The task is to find the biaxial strain in the (0001) plane that gives Al2PN (P3m1) a strain normal to the plane of 1.23 %, to within 0.10 %. The strain normal to the plane is calculated with LDA in SIESTA. Runs are possible at -2, -1, +1 and +2 % and at no other setting.

At −1 %, the calculation yields 0.58 %. The value so far is too low. It is known that a crystal that is stretched in a plane usually gets thinner across it. The next setting is therefore −2 %, on the side this points to. It gives 1.26 %. The tolerance is satisfied. The search therefore ends. Interpolation puts the setting for exactly 1.23 % at about −1.96 %.